**Setting the electron affinity of SiC (zinc blende) through the thickness of a hydrogen-capped film with (110) faces**

The question here is at which thickness of a hydrogen-capped film with (110) faces the electron affinity of SiC (zinc blende) reaches 2.91 eV, within 0.04 eV. I answered it with HSE06@PBE calculations in GPAW. The relaxation of the structures was done separately, with PBE, before these calculations. Keep in mind that we can run it at 6.2, 9.2, 12.3 and 15.4 Å, and at no other setting.

At 9.2 Å, the first calculation gave 2.70 eV.

That is too low, and from one run alone it isn't clear which way to go, so the second run was at 15.4 Å. It gave 3.04 eV.

Between 9.2 Å and 15.4 Å the result passes the target, so 12.3 Å was next. It came out at 2.91 eV.

This result is close enough to 2.91 eV, so no further runs are needed. The search took three runs in total.